The band gap across crystals that contain magnesium and the choice of a candidate

In this protocol the band gap of 10 crystals that contain magnesium is calculated one crystal after the other with rSCAN in VASP 6.6.1 until one of them reaches 4.169 eV within 0.200 eV.

Values of the formation energy from earlier calculations are available for all candidates and are listed below.

```
candidate,structure,formation energy (eV/atom)
CaMgPb2P4,I-4,-0.267
MgAg2C2O6,R-3,-1.490
MgO,wurtzite,-2.945
MgTa2O6,C2/m,-3.095
Mg2Cd2SeS3,Amm2,-1.190
MgCd2Te2S,I-4m2,-0.771
Mg4PbAs2P2,P4/mmm,-0.352
Mg3P,Cu3Au type,-0.151
MgCd4Se5,I-4m2,-0.889
MgZnO2,R-3m,-2.315
```

Among crystals that contain magnesium, a higher formation energy has in earlier results mostly gone together with a smaller band gap. The search uses this to decide which candidate to try.

1. As the first candidate we take MgTa2O6. Its band gap comes out at 4.929 eV.
2. Since the result lies above the target, we turn to a crystal with a higher formation energy, namely MgZnO2 at -2.315 eV/atom. It gives 3.389 eV.
3. The straight line through the last two results hits the target near -2.710 eV/atom in formation energy. Of the crystals left, MgO is nearest, with -2.945 eV/atom. It comes out at 4.235 eV.

Since the value falls inside the tolerance, the search ends here with this crystal as the one sought.